We searched for the share of Ga replaced by Al that brings the volume per atom of GaAs (wurtzite) to 22.817 Å³ within 0.100 Å³, using GFN1-xTB in tblite 0.8.0. Runs are available only at 0, 16.7, 50, 83.3 and 100 %.

The run at 16.7 % comes first and gives 23.617 Å³. That is too high, and one run does not show which way to go, so a second run follows at 50 %. It gives 22.790 Å³. The target, 22.817 Å³, is met within tolerance, and the search ends. An interpolated setting of about 48.9 % would give exactly 22.817 Å³.